The question here is at which shear strain between [0001] and [11-20] the mean nearest-neighbour distance of V2Ir3Ru3 (R-3m) reaches 2.71 Å, within 0.01 Å. We answer it with MACE-MPA-0 calculations in MACE. The available settings are limited to 0, +1.8, +3.6 and +5.4 %.

Our first try is at +1.8 %, which gives 2.69 Å. Too low so far. To see which way the value moves, we make a second run at 0 %, which gives 2.71 Å. That is within the tolerance, so the search ends here.